Protocol: setting the mean nearest-neighbour distance of SiO2 (C222_1) through the biaxial strain in the (001) plane

Target: a mean nearest-neighbour distance of 1.6403 Å for SiO2 (C222_1), within 0.0004 Å, reached by adjusting the biaxial strain in the (001) plane. Method: Tersoff, in LAMMPS 22 Jul 2025. The possible settings for a run are limited to -1, -0.5, 0, +0.5 and +1 %, so the answer has to be found among these values.

The first run, at −0.5 %, gives 1.6350 Å. Because stretching a crystal usually moves its atoms apart, a result that is too low tells us which side to search next. The protocol takes 0 % and obtains 1.6372 Å. Assuming a straight-line dependence through the last two runs, the target would be met at about +0.70 %. At +0.5 %, the nearest available setting, the result is 1.6394 Å. The change was in the right sense but too small. A run further along, at +1 %, returns 1.6416 Å. No available setting meets the target. The neighbouring settings +0.5 % and +1 % give results on either side of 1.6403 Å, yet both fall outside the tolerance. Of the two, +0.5 % comes closest at 1.6394 Å, and linear interpolation places the target at about +0.70 %.

To close the protocol, the runs are listed below in the same order in which they were made.

<table>
<tr><th>strain (%)</th><th>mean nearest-neighbour distance (Å)</th></tr>
<tr><td>−0.5</td><td>1.6350</td></tr>
<tr><td>0</td><td>1.6372</td></tr>
<tr><td>0.5</td><td>1.6394</td></tr>
<tr><td>1</td><td>1.6416</td></tr>
</table>